**Finding the strain along [001] under uniaxial stress that gives SnPbO2 (P4mm) a target density**

Here the goal is a density of 7.45 g/cm³ for SnPbO2 (P4mm), to within 0.01 g/cm³, by adjusting the strain along [001] under uniaxial stress. I did the calculations with PBE+D3 in CP2K. For this I'm restricted to runs at -2, -1, 0, +1 and +2 %.

At 0 % the first calculation gives 7.51 g/cm³.

The current value is too high. I went to +1 % because stretching a crystal usually lowers its density, and that run returned 7.45 g/cm³. This is close enough to 7.45 g/cm³, so no further runs were needed.